For BaTiO3 (R3m) we ask which pressure gives a volume per atom of 12.33 Å³ within 0.05 Å³. The answer comes from a series of PBEsol calculations carried out in VASP. Only 0, 4, 8 and 16 GPa can be chosen as settings for a run.

Our first calculation is at 0 GPa. It gives 12.69 Å³. So far the result is too high. We know that pressure lowers the volume per atom, and this tells us which side to move to. The next setting is 8 GPa, and it gives 12.04 Å³. A straight line through the last two runs reaches the target at about 4.4 GPa. The nearest setting available is 4 GPa, and it gives 12.34 Å³. With this, we are within the tolerance of the target, and no further runs are needed.